This section concerns the number of layers needed for the minimum direct gap of SnSeS (P3m1) to reach 2.82 eV, within a tolerance of 0.03 eV. I ran PBE0@PBE calculations in GPAW at successive settings. The crystal structures were relaxed beforehand with PBE+D3(BJ). Calculations can be carried out only at the following settings: 1, 2, 3 and 4 layers.

My first run used 4 layers and gave a value of 2.18 eV. My first run, at an end of the range of settings, fell short of the target. With every remaining setting on one side of it, I continued with 3 layers and obtained 2.39 eV. I continued in the same direction to 1 layer, as the last step had not gone far enough. This yielded 2.83 eV. This lies within the tolerance around the target of 2.82 eV, so I ended the search after three runs.

The table below lists all the runs described above in the order in which I carried them out.

```
layers  minimum direct gap (eV)
4                          2.18
3                          2.39
1                          2.83
```